Tuning the maximum zone-centre phonon frequency without LO shift of Si3N4 (I-43d) by shear strain between [001] and [110]

Calculations with PBE in VASP 6.6.1 were used to determine at which shear strain between [001] and [110] the maximum zone-centre phonon frequency without LO shift of Si3N4 (I-43d) came to 918 cm⁻¹, within 1 cm⁻¹. The calculations were restricted to the settings 0, +1.12, +2.25 and +3.38 %, and no other values were accessible.

At 0 %, the first run gave 906 cm⁻¹. Since the first run was at the limit of the range and gave too low a value, every remaining candidate lay on one side of it. The following run used +2.25 % and returned 912 cm⁻¹. The change had been in the right direction but too small, so +3.38 % was tried next and gave 917 cm⁻¹. Since this fell within the tolerance, the search stopped after three runs.